The task is to find, among 13 crystals of space group Pmmm, one whose mean nearest-neighbour distance is 1.81 Å to within 0.04 Å. Each candidate is calculated separately with PBEsol in Quantum ESPRESSO.

For all candidates, the mean atomic mass is known in advance:

| candidate | mean atomic mass (u) |
|---|---|
| Hf3VN4 | 80 |
| Si2GeSnO8 | 31 |
| TaGaNi3Cu3 | 77 |
| ZrGe3O8 | 36 |
| Fe2Co3Ni2Pt | 75 |
| HfSiO4 | 45 |
| Fe2CoPd | 69 |
| NaZnHCl2 | 32 |
| HfNb2WO8 | 56 |
| HfTi2NbSi4 | 60 |
| Zr4CN3 | 52 |
| Zr2GaRh | 89 |
| CsSnI2Br | 117 |

In crystals of space group Pmmm, as earlier results show, the mean nearest-neighbour distance is mostly larger where the mean atomic mass is higher. This points to which candidate to take. For the first candidate, HfNb2WO8, the calculation gives 2.01 Å. Since the value is too high, we choose ZrGe3O8, whose mean atomic mass is lower, at 36 u. Its result is 1.91 Å. To bring the value down, we pick a crystal whose mean atomic mass is lower: Si2GeSnO8, at 31 u. The result is 1.83 Å. Since this result lies within the tolerance, this crystal is the one sought.